### Search for the pressure at which SrCaO2 (R-3m) reaches a set lattice parameter a

Aim: the pressure that brings the lattice parameter a of SrCaO2 (R-3m) to 3.5420 Å, within 0.0030 Å. Method: PBE in the unnamed code. The protocol allows runs at 0, 2, 4 and 6 GPa and at no other settings.

I start at 4 GPa. The result is 3.4969 Å. The result so far is too low. Since pressure usually shortens the lattice parameters, I move to 0 GPa, which gives 3.5437 Å. With this the target is met, and I close the search after two runs.